We seek, among 16 films that contain aluminium, a crystal whose ionisation energy is 5.59 eV to within 0.06 eV. Each candidate is calculated in turn using r2SCAN in VASP. From earlier calculations, the candidates have the following band gap:

```
candidate	crystal structure	film	band gap (eV)
AlGa2As2P(010)	Cm	5.9 Å	0.635
Al5As3P2(100)	I-4m2	7.9 Å	1.551
AlInO3(10-10)	P6_3/mmc	8.5 Å	1.913
Al4GaSb5(100)	Imm2	4.4 Å	1.653
AlGaInP3(010)	Cm	7.9 Å	1.700
AlGaAsP(010)	Cm	5.9 Å	0.699
AlGa3InP5(11-20)	R3m	3.9 Å	2.274
AlIn2SbP2(010)	Imm2	8.6 Å	0.852
ScAl2GaO6(10-10)	P-3m1	8.2 Å	3.023
ScAlN2(010)	Cm	10.1 Å	2.888
Al2InSb2As(010)	Cm	4.4 Å	1.731
InAlN2(010)	Pna2_1	6.6 Å	1.625
Al2InSb3(100)	I-4m2	11.1 Å	0.796
Cs3AlF6(110)	Fm-3m	13.0 Å	5.888
AlInBSb3(010)	Cm	6.2 Å	0.276
Al2In2BP5(010)	Cm	7.7 Å	1.495
```

In earlier results for films that contain aluminium, crystals with a larger band gap mostly have a higher ionisation energy. This rule, which applies to films that contain aluminium, directs the search. We begin with InAlN2(010) and obtain 5.66 eV. The value exceeds the target, so the choice moves to a smaller band gap. Al2In2BP5(010) (1.495 eV) gives 5.64 eV. The result meets the target of 5.59 eV, so this is the crystal that was looked for.